The question is what pressure brings the lattice parameter c of Si7Ge (Pmm2) to 5.381 Å, give or take 0.004 Å. It is settled by LDA calculations in CP2K 2026.2. Runs are possible only at 0, 1, 2, 3 and 4 GPa.

First run at 0 GPa: the result is 5.401 Å.

The value so far is too high. Since pressure usually shortens the lattice parameters, the next setting is 1 GPa, on the side this points to. It gives 5.382 Å. That is within the tolerance, so the search ends here.